**Which of the crystals of four elements has the wanted effective electron mass?**

We search 8 crystals of four elements for an effective electron mass of 0.50 mₑ, within 0.01 mₑ, calculating one candidate after another with RPBE as implemented in GPAW. All calculations start from structures that had already been relaxed with PBEsol. From earlier calculations, we have the following values of minimum direct gap for the candidates.

\begin{tabular}{lr}
\hline
candidate & minimum direct gap (eV) \\
\hline
Si2As3PO14 (P1) & 2.7 \\
Sr2HfSnO6 (I4/m) & 4.4 \\
ZnBeTeSe (P3m1) & 1.3 \\
LuYSi2O7 (C2) & 5.2 \\
Ba2ScTaO6 (Pmm2) & 1.4 \\
Sr2TaGaO6 (Fm-3m) & 4.1 \\
ZrSi2GeO8 (I-4m2) & 1.6 \\
Ga2InAsP2 (P3m1) & 0.9 \\
\hline
\end{tabular}

The choice is guided by earlier results for crystals of four elements: those whose minimum direct gap is larger mostly have an effective electron mass that is larger.

1. Starting with ZnBeTeSe, the calculation gives 0.22 mₑ.
2. That is too low, so we turn to a crystal with a larger minimum direct gap: Si2As3PO14, whose minimum direct gap is 2.7 eV. It gives 0.50 mₑ.

This crystal fits the target of 0.50 mₑ, which ends the search.